Search over biaxial strain in the (110) plane for a target volume per atom in Ni5Au3 (I4/mmm)

We have been determining, by calculation with EAM in LAMMPS 22 Jul 2025, which biaxial strain in the (110) plane gives Ni5Au3 (I4/mmm) a volume per atom of 13.04 Å³ to within 0.01 Å³. Our runs are restricted to -3, -2, -1 and 0 %, which means any answer must come from among these points.

A first run at 0 % yielded 13.32 Å³. Since stretching a crystal usually gives it more volume, and the value found so far was too high, the search shifted to −1 %, where the result was 13.23 Å³. Drawing a straight line through the two most recent results puts the target near −3.1 %. We therefore chose −3 %, which is as close as the settings allow, and found 13.04 Å³. Since this is within the tolerance, the search was complete.

The table below lists all runs described so far, in the order in which they were made.

```
strain (%)  volume per atom (Å³)
0                          13.32
−1                         13.23
−3                         13.04
```